### A wanted minimum direct gap and where to find it among crystals that contain silicon

Using revPBE in GPAW 26.7.0, we calculate the minimum direct gap of 13 crystals that contain silicon one at a time until we find one that reaches 3.1 eV within 0.2 eV. The starting point for these calculations was a set of structures already relaxed with PBE. To steer the search we use the mean atomic mass, which is already known for every candidate, as shown in the table below.

```
candidate  structure  mean atomic mass (u)
Si14GeSn       P-42m                  36.5
SiCO4           Cmmm                  17.3
ZrSiC2          P3m1                  35.8
GeSiC2           R3m                  31.2
TiSiO4            C2                  23.3
SnSiO4          Cmmm                  35.1
RuSi           P2_13                  64.6
Mg2SiSnN4        I-4                  31.4
SiO2          rutile                  20.0
SiO2          C222_1                  20.0
SiGe3         P6_3mc                  61.5
ZrSiO4      I4_1/amd                  30.6
HfSi5N8           Pm                  30.8
```

Since earlier results for crystals that contain silicon mostly pair a higher mean atomic mass with a smaller minimum direct gap, we can use the mean atomic mass to steer the search among these candidates. We start with SiO2 (C222_1), whose minimum direct gap comes out as 6.3 eV. This is too high, so a crystal with a higher mean atomic mass is chosen next: Si14GeSn, with a mean atomic mass of 36.5 u. It gives 0.4 eV. By a linear estimate from the last two results, the target should lie at a mean atomic mass of about 28.9 u. The candidate left that comes nearest is ZrSiO4, with 30.6 u, and its result is 4.8 eV. If we draw a straight line through the last two results, the target falls at a mean atomic mass of roughly 32.9 u. The closest remaining candidate is Mg2SiSnN4, at 31.4 u, which yields 2.4 eV. Since the value is too low, the search turns to a lower mean atomic mass, choosing HfSi5N8 (30.8 u). It gives 3.0 eV. This crystal thus meets the target of 3.1 eV within the tolerance, and the search is complete after five runs.